### Identification of a crystal with a prescribed formation energy among crystals that contain hafnium

Calculations with PBE in Quantum ESPRESSO are performed on one candidate at a time to find which of 9 crystals that contain hafnium has a formation energy of -1.287 eV/atom, within 0.100 eV/atom. The mean atomic mass is already known for each candidate and is listed in the following table.

| candidate | mean atomic mass (u) |
|---|---|
| MgHfO3 (Cmce) | 50.2 |
| HfCoNi (P-4m2) | 98.7 |
| Zr3HfO8 (Amm2) | 48.3 |
| HfTi2Cr2N5 (R3m) | 44.8 |
| HfWC2 (P-6m2) | 96.6 |
| ZrHfNb2N4 (Pmc2_1) | 63.9 |
| ZrHf3S8 (P-4m2) | 73.6 |
| HfTiO4 (P4/mmm) | 48.4 |
| NaHf2CuSe5 (Cmcm) | 93.2 |

The choice of candidates was guided by earlier results for crystals that contain hafnium, according to which those with a higher mean atomic mass mostly show a higher formation energy.

A value of -1.169 eV/atom is found for the first candidate, NaHf2CuSe5.

The value is too high, and ZrHf3S8, having a lower mean atomic mass of 73.6 u, is therefore examined. It gives -1.318 eV/atom.

This crystal meets the target within the tolerance and is thus the one being looked for.